Searching among crystals of space group R-3m that contain tellurium for a target bulk modulus

The task is to find, among 14 crystals of space group R-3m that contain tellurium, a crystal whose bulk modulus is 36.43 GPa to within 0.80 GPa. Candidates are computed one by one with PBEsol in GPAW 26.7.0. We already have the formation energy for each candidate from previous calculations:

| candidate | formation energy (eV/atom) |
|---|---|
| NaInTe2 | -0.514 |
| InBiTe2 | -0.229 |
| LiYTe2 | -1.312 |
| InSbTe2 | -0.165 |
| LiSbTe2 | -0.441 |
| KLaTe2 | -1.444 |
| SnPbTe2 | -0.321 |
| CdPbTe2 | -0.302 |
| RbLuTe2 | -1.301 |
| LiBiTe2 | -0.514 |
| CsLaTe2 | -1.458 |
| RbBiTe2 | -0.590 |
| AlCuTe2 | -0.156 |
| K4TeSe | -1.036 |

We choose with a rule drawn from earlier results for crystals of space group R-3m that contain tellurium: a higher formation energy mostly means a higher bulk modulus.

We start with CdPbTe2, whose bulk modulus comes out as 50.36 GPa. The value exceeds the target, so we turn to a crystal with a lower formation energy. For K4TeSe, at -1.036 eV/atom, the result is 16.13 GPa. Fitting a straight line to the last two results gives a formation energy of about -0.601 eV/atom for the target. The best match left is RbBiTe2, with -0.590 eV/atom, and it gives 27.66 GPa. The value is below the target, so we turn to a crystal with a higher formation energy. For SnPbTe2, at -0.321 eV/atom, the result is 46.17 GPa. A linear estimate based on the last two results suggests a formation energy of about -0.463 eV/atom. We therefore calculate LiSbTe2, whose formation energy of -0.441 eV/atom is the nearest remaining, and find 35.76 GPa. This is the crystal we were looking for, and the search ends here.